Finding a wanted formation energy among crystals of space group Pmm2

We search 12 crystals of space group Pmm2 for a formation energy of -1.232 eV/atom within 0.100 eV/atom, computing one candidate at a time with MACE-MPA-0 in MACE.

Previous calculations supply the mean nearest-neighbour distance of all candidates, listed below.

```
candidate,mean nearest-neighbour distance (Å)
BaCaTi2O6,2.0223
Ba2In2O5,2.2343
ZrHfNb2N4,2.2358
In3Cu4Sn,2.6310
Ta2WMoN4,2.1870
ZrTi3Si8,2.5182
TiNbN2,2.1808
Zr2HfNbO8,2.0667
Fe3CoNi4Pd4,2.5993
HfTi2VSi4,2.5651
KLaHf2O6,2.1921
Ba2HgGeO5,2.1393
```

For crystals of space group Pmm2, previous calculations show that mean nearest-neighbour distance and formation energy mostly rise together. A larger mean nearest-neighbour distance thus points to a higher formation energy, and we choose accordingly. First you compute Ta2WMoN4 and get -0.699 eV/atom. Too high, so you choose Zr2HfNbO8, whose mean nearest-neighbour distance is smaller at 2.0667 Å. The calculation gives -3.288 eV/atom. A straight line through the two latest results reaches the target at a mean nearest-neighbour distance of about 2.1622 Å. The best match left is TiNbN2 (2.1808 Å), and it yields -1.259 eV/atom. The value is close enough to -1.232 eV/atom, so this crystal is the answer.